We want the biaxial strain in the (0001) plane at which InCuSi2O6 (R3) has a band gap of 2.069 eV, give or take 0.004 eV. The runs below use G0W0@r2SCAN in VASP. The crystal structures were relaxed beforehand with HSE06, not with the method used for these values. You can't pick an arbitrary value here. Runs are possible only at -0.5, 0, +0.5 and +1 %.

Starting at 0 %, the run gives 2.125 eV. Too high, but a single run doesn't show the trend. A second run at +0.5 % gives 2.101 eV. The linear estimate through the last two runs is about +1.17 %. Running the nearest setting, +1 %, gives 2.067 eV. That is within the tolerance, so the search stops here.